The goal is a mean nearest-neighbour distance of 2.2915 Å, within 0.0200 Å. There are 12 crystals of space group Cmmm to choose from, and each is calculated with SevenNet-l3i5 in SevenNet only when needed.

Each candidate's mean atomic mass is given below. It does not need to be calculated:

\begin{tabular}{lr}
\hline
candidate & mean atomic mass (u) \\
\hline
Hf2AlB2 & 81.12 \\
GaAgO2 & 52.40 \\
Mn2InB2 & 49.26 \\
InCuF4 & 42.39 \\
TaFeS4 & 60.84 \\
SnSiO4 & 35.13 \\
Fe4Co2NiPt & 74.38 \\
Al8Ni5Cu2Ir & 51.79 \\
Cs2Rb3KBr6 & 86.73 \\
TaV3O8 & 38.48 \\
ZrHf2SnO8 & 57.91 \\
Mn2Ni9Pt & 69.43 \\
\hline
\end{tabular}

In earlier results for crystals of space group Cmmm, crystals with a higher mean atomic mass mostly show a larger mean nearest-neighbour distance. That is the rule used here to select candidates.

Starting with Mn2InB2, the result is 2.1002 Å. That is too low, so the next candidate should have a higher mean atomic mass: ZrHf2SnO8, with 57.91 u. It gives 2.0979 Å. Contrary to the rule of thumb, the result for ZrHf2SnO8 lies further from the target, which shows that mean atomic mass is not all that matters. We carry on. Since the result is too low, we pick a crystal with a higher mean atomic mass, namely Mn2Ni9Pt (69.43 u), and get 2.4844 Å. From a linear estimate based on the last two results, the target lies near a mean atomic mass of 63.68 u. We take TaFeS4 (60.84 u) and get 2.2807 Å. This crystal matches the target of 2.2915 Å within the tolerance, so it is the one we were looking for.